Log: screening crystals of space group P1 by shear modulus

Question for this entry: which of the 13 crystals of space group P1 reaches a shear modulus of 30 GPa (within 4 GPa)? Each candidate gets its own PET-OMat-S calculation in UPET 0.3.1. Here is the volume per atom of each candidate, as known from earlier work:

```
candidate       volume per atom (Å³)
TlAgTeS                        31.06
ZnAg2HgAs2S6                   22.77
SiPb11                         31.20
Si9Ge3N16                      11.17
Al3Ga3AsP5                     21.30
SiGe10Pb                       22.45
Mg3Zn2Cd5Se4S6                 25.29
MgZn3Si2Ge2N8                  11.21
AgAu3Pt                        17.34
AuPtGe2Sn6                     24.00
Zr2HfSi3N8                     11.98
Zn2HgSe3                       23.36
Al4Co2CuPt                     13.14
```

Previous results for crystals of space group P1 link a larger volume per atom with a lower shear modulus in most cases, and I choose the next candidate with that in mind.

First run: Zn2HgSe3, with a shear modulus of 20 GPa. The result is below the target, so I picked Al3Ga3AsP5, with a smaller volume per atom of 21.30 Å³. Result: 47 GPa. By a straight line through the last two points, the target lies at a volume per atom of about 22.60 Å³. Of the candidates left, SiGe10Pb is closest with 22.45 Å³. It gives 32 GPa. Close enough to 30 GPa. This is the one.